This search goes through 13 sheets that contain oxygen, one at a time, until one shows an ionisation energy of 8.026 eV within 0.200 eV. Method: PBE+D3(BJ) in the unnamed code. Mean nearest-neighbour distance of each candidate, from earlier calculations:

<table>
<tr><th>candidate</th><th>form</th><th>mean nearest-neighbour distance (Å)</th></tr>
<tr><td>ZnSn2O3</td><td>2 layers</td><td>2.0765</td></tr>
<tr><td>Sn2PbO3</td><td>2 layers</td><td>2.2211</td></tr>
<tr><td>NiO2</td><td>2 layers</td><td>1.8778</td></tr>
<tr><td>LuBiS2O</td><td>single layer</td><td>2.4463</td></tr>
<tr><td>Au2SO4</td><td>4 layers</td><td>1.6650</td></tr>
<tr><td>V2O5</td><td>single layer</td><td>1.6975</td></tr>
<tr><td>Nb2O5</td><td>2 layers</td><td>1.8405</td></tr>
<tr><td>SnO</td><td>3 layers</td><td>2.2430</td></tr>
<tr><td>CdMoTeO6</td><td>2 layers</td><td>1.8744</td></tr>
<tr><td>WMoO4</td><td>2 layers</td><td>2.0304</td></tr>
<tr><td>LaYI2O2</td><td>2 layers</td><td>2.6453</td></tr>
<tr><td>PbO</td><td>3 layers</td><td>2.2552</td></tr>
<tr><td>HgSO4</td><td>2 layers</td><td>1.6075</td></tr>
</table>

Guide for the choice: in earlier results for sheets that contain oxygen, mean nearest-neighbour distance and ionisation energy mostly move in opposite directions, a larger mean nearest-neighbour distance with a lower ionisation energy.

A first calculation for Nb2O5 gives 9.261 eV. Since the value is too high, ZnSn2O3 is tried next for its larger mean nearest-neighbour distance of 2.0765 Å. It gives 4.859 eV. Following a straight line through the last two results, a mean nearest-neighbour distance of about 1.9067 Å should fit. NiO2, with 1.8778 Å, is the nearest remaining and gives 7.954 eV. Close enough to 8.026 eV, so this crystal is the one looked for.